A target minimum direct gap among crystals that contain gallium

Which of 14 crystals that contain gallium has a minimum direct gap of 1.80 eV, within 0.09 eV? We calculate the minimum direct gap for one candidate at a time, with r2SCAN in GPAW 26.7.0. We take the structures as relaxed with PBEsol. Each candidate comes with a known mean atomic mass, listed below.

| candidate | mean atomic mass (u) |
|---|---|
| Ga5SbAs4 (Imm2) | 77.01 |
| YGa4InN6 (Cm) | 47.22 |
| ScGa2InN4 (P-42m) | 44.41 |
| Al2GaIn3N6 (P31m) | 46.02 |
| Al2GaN3 (Immm) | 27.62 |
| Ga3AlN4 (Cm) | 36.52 |
| ScAl2GaO6 (R3) | 26.46 |
| ZrGa2PbO6 (R32) | 53.39 |
| Ga6AsP5 (P3m1) | 54.01 |
| Al2Ga3AsP4 (Cm) | 46.20 |
| Ga4InAs2P3 (Cm) | 63.65 |
| ScGa3In2N6 (P31m) | 47.32 |
| GaInO3 (R3c) | 46.51 |
| ScGaN2 (P-3m1) | 35.67 |

We draw on earlier results for crystals that contain gallium. In these, a higher mean atomic mass mostly means a smaller minimum direct gap. That steers the choice.

Al2GaN3 goes first. It gives 3.55 eV. This is too high. So we pick a crystal with a higher mean atomic mass: ScGa3In2N6, with 47.32 u. It gives 1.91 eV. The result lies above the target. The next candidate needs a higher mean atomic mass. We take ZrGa2PbO6 (53.39 u) and get 3.00 eV. The result for ZrGa2PbO6 moves away from the target. This goes against the rule of thumb. So the mean atomic mass is not all that counts. The search goes on. We need a lower value, so we move to a higher mean atomic mass. Ga4InAs2P3 has 63.65 u and gives 1.37 eV. The value falls short. We choose Ga6AsP5, whose mean atomic mass of 54.01 u is lower. The calculation yields 1.74 eV. This is within the tolerance of the target, and the search stops after five runs.